**Finding a target volume per atom among crystals of four elements**

Which of 11 crystals of four elements has a volume per atom of 11.305 Å³, within 0.600 Å³? We calculate the volume per atom one candidate at a time with PET-MAD-S 1.6 in UPET. The table below lists the known mean atomic mass of each candidate.

| candidate | mean atomic mass (u) |
|---|---|
| InAu4Pd2Bi (P4/mmm) | 166 |
| MgCdMo2O8 (P2) | 38 |
| GeSn4Te4Se (I4mm) | 114 |
| AlGa4In3As8 (P3m1) | 78 |
| Li2La2Si2Ge (Cmc2_1) | 60 |
| Si6Ge3Sn2C (Cm) | 53 |
| CsCd4AsN2 (P4/mmm) | 86 |
| GaInAsP (Pm) | 73 |
| Zn2CdHgSe4 (Pmm2) | 95 |
| Y2GaPb2As (Amm2) | 123 |
| ZnAlGaO4 (R3m) | 32 |

We let earlier results guide the choice: for crystals of four elements, the volume per atom is mostly larger where the mean atomic mass is higher. First we compute Li2La2Si2Ge and find a volume per atom of 21.377 Å³. That is too high, so we take a crystal with a lower mean atomic mass: ZnAlGaO4, with 32 u. It gives 10.287 Å³. A straight line through the last two results places the target at a mean atomic mass of about 35 u. Among the remaining candidates, MgCdMo2O8 comes nearest, with 38 u, and gives 11.692 Å³. With this the target 11.305 Å³ is reached, and this crystal is our answer. The search uses three runs.